# Locating a wanted minimum direct gap among crystals that contain cadmium

I ask which of 13 crystals that contain cadmium has a minimum direct gap of 2.985 eV, within 0.100 eV, and calculate the minimum direct gap for one candidate at a time with PBE+D3(BJ) in VASP 6.6.1. The structures used here had been relaxed beforehand with PBE, not with the method of the calculations themselves. The table below gives the known mean atomic mass of all candidates.

```
candidate            mean atomic mass (u)
Mg4CdO5 (I4/m)                       29.0
CdS (wurtzite)                       72.2
Be4CdTe4S (Imm2)                     69.1
Cd5Te2SeS2 (I-4m2)                   96.0
CdS (zinc blende)                    72.2
ZnCd2PbSe4 (P3m1)                   101.7
Zn3Cd3Te4Se2 (P3m1)                 100.1
SrLi8CdB4O12 (P2/m)                  18.9
BaCdSeO (Pm)                         86.2
Zn4CdTe4S (Imm2)                     91.6
Cd5Pb3Te8 (Cm)                      137.8
GaInCdO4 (R3m)                       51.6
Ga2CdS4 (I-4)                        54.3
```

Earlier results for crystals that contain cadmium show that those with a higher mean atomic mass mostly have a smaller minimum direct gap, and I use this to guide the choice.

A first calculation, for Cd5Pb3Te8, gives a minimum direct gap of 1.144 eV. The value falls short of the target. Next comes BaCdSeO, with a lower mean atomic mass of 86.2 u, and it gives 0.382 eV. This goes against the rule: BaCdSeO lies further from the target than before. So mean atomic mass alone does not settle the matter, and I continue. Since the result lies below the target, I choose a candidate with a lower mean atomic mass. It is SrLi8CdB4O12 (18.9 u), and the result is 3.572 eV. A straight line through the last two results puts the target at a mean atomic mass of about 31.3 u. Of the candidates left, Mg4CdO5 comes nearest with 29.0 u, and it gives 2.977 eV. This is the crystal I was looking for.